**What pressure gives GaAs (zinc blende) the volume per atom we are after**

To find the pressure at which GaAs (zinc blende) has a volume per atom of 22.86 Å³ (within 0.20 Å³), I did a series of PBE runs with the unnamed code. I should mention that I'm limited to -2, -1, 0, 0.9, 2.1, 4.5, 9, 15, 22.5 and 30 GPa, and runs at any other setting aren't possible.

To begin with I did a run at 0 GPa and got 23.71 Å³.

So far the value had come out too high. As pressure lowers the volume per atom, the sensible next step was 0.9 GPa, and that run gave 23.37 Å³.

A linear estimate from the last two points puts the target at roughly 2.25 GPa, so the next run was at 2.1 GPa, the closest available setting, giving 22.96 Å³.

That falls within the tolerance, so no further runs were needed.